We determine at what number of layers the band gap of BN (Fmm2) comes to 5.4 eV within a tolerance of 0.1 eV. The calculations are carried out with HSE06@PBE in GPAW. The geometries entering the calculations had been obtained earlier by relaxation with rev-vdW-DF2. Runs are available at 1, 2, 3 and 4 layers and at no other setting.

The search opens with a run at 1 layer, which gives 5.7 eV. With the first run placed at the outermost setting and its result above the target, every remaining candidate lies on one side. The next step is 2 layers, and it gives 5.4 eV. That is close enough to the target, so the search stops at this point, having taken two runs.